Matching a target mean nearest-neighbour distance in NiSi2 (fluorite) by varying the thickness of a film with (111) faces

The task is set for NiSi2 (fluorite). At which thickness of a film with (111) faces does its mean nearest-neighbour distance come to 2.3311 Å, within 0.0004 Å? Calculations with PBE in CP2K are used to answer this. Available settings: 6.2, 9.3, 12.4 and 15.6 Å. No other settings can be run.

First, 15.6 Å is tried. It gives 2.3432 Å. Too high a value was returned by the first run. That run had been made at an extreme setting. For this reason the remaining candidates all lie on one side, and 12.4 Å is taken next. The result is 2.3406 Å. The last step went the right way, but not far enough. So 9.3 Å is tried, further on. It gives 2.3322 Å. Moving on in the same direction, 6.2 Å is tried. It gives 2.3313 Å. With this, the tolerance is met after four runs. No further runs are made.